Calculations with PBEsol (VASP 6.6.1) were used to establish which pressure brings the mean nearest-neighbour distance of GaInSbP (P3m1) to 2.462 Å, with a tolerance of 0.003 Å. At 0, 1.5, 3 and 6 GPa, and at no other setting, runs could be performed.

The first run, at 0 GPa, gives 2.482 Å. Because pressure usually brings the atoms closer together, a result that is too high points to 3 GPa as the next setting. That run gives 2.446 Å.

Next, 1.5 GPa is chosen as the available setting nearest to 1.7 GPa, where a straight line through the last two results meets the target. It gives 2.463 Å. This lies within the tolerance, so the search ends here.